**Among crystals of space group P-6m2 that contain boron: a crystal with a target volume per atom**

Which of 11 crystals of space group P-6m2 that contain boron has a volume per atom of 12.2 Å³, within 0.6 Å³? This is found by calculations with PBE in VASP, one candidate at a time. Known values of mean atomic mass are given for all candidates in the following table.

| candidate | mean atomic mass (u) |
|---|---|
| PtReB | 131 |
| NaB4 | 13 |
| HfSi2B2 | 51 |
| Be3B | 9 |
| Mg2B3 | 16 |
| Al2BC3 | 17 |
| In2BAs3 | 78 |
| B2SbI3 | 87 |
| B3N2 | 12 |
| B2P3 | 23 |
| Nb3B5 | 42 |

Earlier results are available for crystals of space group P-6m2 that contain boron. They show that those with a higher mean atomic mass mostly have a larger volume per atom, and the candidates are chosen accordingly. First, PtReB is calculated. The result is 13.2 Å³. The value is too high. The next candidate, In2BAs3, has a lower mean atomic mass (78 u). For it, 23.3 Å³ is obtained. The rule of thumb fails for In2BAs3. Its result lies further from the target. The mean atomic mass alone is not enough. The search proceeds. Since the value is too high, we try B3N2, which has a lower mean atomic mass (12 u). Result: 8.1 Å³. The target is placed at a mean atomic mass of about 30 u by a straight line. The nearest candidate left is B2P3, with 23 u. It gives 18.9 Å³. A straight line through the last two results puts the target at a mean atomic mass of about 16 u. Of the crystals left, Mg2B3 comes nearest, with 16 u. It gives 12.3 Å³. This is the crystal that was looked for, and the search ends.